### Searching crystals of three elements for a wanted density

The question is which of 13 crystals of three elements has a density of 4.68 g/cm³, within 0.40 g/cm³. The density is calculated for one candidate at a time with AM05 in SIESTA. The candidates and their known mean atomic masses are:

```
candidate         structure  mean atomic mass (u)
Ta3NbN2                P3m1                   111
InNi9Sn2              P-6m2                    73
MgSnO2               P4/nmm                    44
WMoN                    R3m                    98
HfWSi                  I4mm                   130
LaLuN2               P4/mmm                    85
MgCd2Se3             P6_3mc                    81
LiBiF6                  R-3                    41
TiSnO3     cubic perovskite                    43
SrCo2As2             I4/mmm                    71
AlGaO3                  R3c                    29
K4HI3                 Pm-3m                    67
RbMnF3     cubic perovskite                    39
```

For crystals of three elements, earlier results suggest that a higher mean atomic mass mostly goes with a higher density, and the choice of candidates follows this. The first candidate is MgSnO2, and its density comes out as 5.20 g/cm³. Since the value is too high, a lower mean atomic mass is needed. RbMnF3 has 39 u and gives 4.31 g/cm³. That matches the target of 4.68 g/cm³, and the search stops after two runs.